We want to find the biaxial strain in the (0001) plane at which SiGe3 (P3m1) has a mean nearest-neighbour distance of 2.421 Å, give or take 0.002 Å. The runs use PET-OMat-S in UPET. The set of settings that can be run is fixed to -2.25, -1.5, -0.75 and 0 %.

We start at 0 % and get 2.450 Å. The current result is too high. It is known that stretching a crystal usually moves its atoms apart, so the search continues with −1.5 %. This gives 2.430 Å.

A linear estimate from the last two runs suggests −2.18 %. The nearest setting on offer is −2.25 %, and it gives 2.420 Å. The result falls within the tolerance, which completes the search.